# Setting the volume per atom of TiTaVWC2 (Pm) through the strain along [100] under uniaxial stress

The task is set for TiTaVWC2 (Pm). At which strain along [100] under uniaxial stress does its volume per atom come to 12.681 Å³, within 0.008 Å³? Calculations with PBE in GPAW 26.7.0 are used to answer this. Runs are possible only at 0, +0.75, +1.5 and +2.25 %.

The first run is made at 0 %. It gives 12.621 Å³. +1.5 % is chosen next. The reason is that the current value is too low and stretching a crystal usually gives it more volume. The run at +1.5 % gives 12.730 Å³. By a linear estimate, about +0.83 % is needed. This is rounded to +0.75 %. There, 12.676 Å³ is obtained. The target of 12.681 Å³ is therefore reached within the tolerance. The search stops here.